Search over biaxial strain in the (001) plane for a set minimum direct gap in Al2Ga2As3P (P-4m2)

At what biaxial strain in the (001) plane does the minimum direct gap of Al2Ga2As3P (P-4m2) reach 1.610 eV, within 0.004 eV? Calculations with r2SCAN+D3(BJ)-ATM in the unnamed plane-wave code answer this. All calculations start from structures that had been relaxed with r2SCAN. No setting other than -1, -0.5, 0, +0.5 and +1 % is open for a run.

The first run, at −1 %, gives 1.633 eV.

The search began at the end of the range. That first value was too high. So the remaining settings all lie on one side. Next comes 0 %, which gives 1.609 eV.

The result meets the target within the tolerance. No further runs are needed.